Adjusting thickness of a film with (100) faces to reach a chosen minimum direct gap in SnO2 (rutile)

Aim of this series: the thickness of a film with (100) faces giving SnO2 (rutile) a minimum direct gap of 3.365 eV within 0.020 eV, found from runs with HSE06@PBE in GPAW. The crystal structures had been relaxed with PBE before these calculations. Only the settings 4.8, 7.2, 9.6 and 12 Å were available for runs.

The first run, at 9.6 Å, gave 2.981 eV.

Since the value was too low and one run gave no direction, the next run was placed at 12 Å. Result: 2.863 eV.

Since the last step had gone the wrong way, a run on the other side, at 7.2 Å, was made next. It gave 3.153 eV.

Since the last step had not gone far enough, the next run went further, to 4.8 Å, and gave 3.353 eV.

That met the target within the tolerance. The search was closed after four runs.